The minimum direct gap of As2S3 (single layer) is to be brought to 3.11 eV, within 0.01 eV. The required strain along the line at right angles to a shortest lattice vector under uniaxial stress is found by runs with HSE06@PBE, done in GPAW 26.7.0. A separate method, PBEsol, was used earlier to relax the structures. Available settings: -2, -1, 0, +1 and +2 %. No other settings can be run.

The first run is made at 0 %. It gives 3.08 eV.

This is too low. From one run, the direction is not known. So a second run is made at -2 %. It gives 3.13 eV.

The last two runs are joined by a straight line. It meets the target at about -1.2 %. At -1 %, the nearest setting, 3.11 eV is found.

The tolerance is met, so no further runs are needed.